Screening crystals with the rock-salt structure by volume per atom

Which of 11 crystals with the rock-salt structure has a volume per atom of 19.70 Å³, within 0.80 Å³? Candidates are calculated one at a time, using PBEsol+D4 in GPAW 26.7.0.

Each candidate's mean atomic mass is listed below. No calculation is needed for it.

| candidate | mean atomic mass (u) |
|---|---|
| NiO | 37.3 |
| AgCl | 71.7 |
| SnTe | 123.2 |
| KCl | 37.3 |
| CaO | 28.0 |
| ScAs | 59.9 |
| CsH | 67.0 |
| NbC | 52.5 |
| MnO | 35.5 |
| FeO | 35.9 |
| InTe | 121.2 |

Earlier results cover crystals with the rock-salt structure. In these, the volume per atom is mostly larger where the mean atomic mass is higher. The search uses this as a guide.

The first candidate is InTe. Its volume per atom comes out at 28.30 Å³. That is too high. The next candidate has a lower mean atomic mass: AgCl, at 71.7 u. It gives 19.68 Å³. This is the crystal sought. The search ends.